A crystal with a work function of 3.895 eV within 0.050 eV is sought among 8 films that contain magnesium. The calculations, performed one candidate at a time, employ PBEsol in the unnamed code. The mean nearest-neighbour distance of each candidate, known from earlier calculations, is listed below.

```
candidate,crystal structure,film,mean nearest-neighbour distance (Å)
MgSi(010),P-1,11.5 Å,2.57
MgZnCuP2(11-20),–,"8 Å, Cu at the surface",2.36
MgSc2Cu3Si3(10-10),–,"11 Å, Mg at the surface",2.53
LiMgBi(110),half-Heusler,11.4 Å,2.79
MgInIr(110),–,"9 Å, Mg at the surface",2.65
MgMnGe(100),P4/nmm,3.8 Å,2.50
Mg2Hf3B10(11-20),–,"8 Å, Mg at the surface",1.95
Li2Mg4CoAu(11-20),R-3m,9.0 Å,2.66
```

Within films that contain magnesium, a larger mean nearest-neighbour distance has mostly been found together with a smaller work function in previous results, and this observation informs which candidate is examined next. The initial candidate, Mg2Hf3B10(11-20), returns a work function of 4.500 eV. The result being too high, the search proceeds to MgZnCuP2(11-20), whose mean nearest-neighbour distance of 2.36 Å is larger. It returns 4.898 eV. Contrary to the rule of thumb, MgZnCuP2(11-20) moved the result away from the target. Evidently the mean nearest-neighbour distance does not account for everything, and the search goes on. With the result too high, LiMgBi(110) is selected for its larger mean nearest-neighbour distance (2.79 Å). Its calculated value is 3.300 eV. The linear estimate based on the preceding two results gives a mean nearest-neighbour distance of roughly 2.63 Å. We therefore calculate MgInIr(110) (2.65 Å), the closest remaining candidate, and obtain 3.933 eV. With this result, the desired crystal has been found after four runs in total.